Control of the mean nearest-neighbour distance of AlInO3 (P6_3/mmc) by biaxial strain in the (10-10) plane

PET-OMAD-S calculations with UPET 0.3.1 locate the biaxial strain in the (10-10) plane giving AlInO3 (P6_3/mmc) a mean nearest-neighbour distance of 1.9300 Å (tolerance 0.0010 Å). The accessible settings are restricted to -1, 0, +1 and +2 %.

Starting at +1 % gives 1.9455 Å. With the value too high, the next step follows from physics: stretching a crystal usually moves its atoms apart. Hence −1 %, giving 1.9304 Å. This is within tolerance, and the search ends.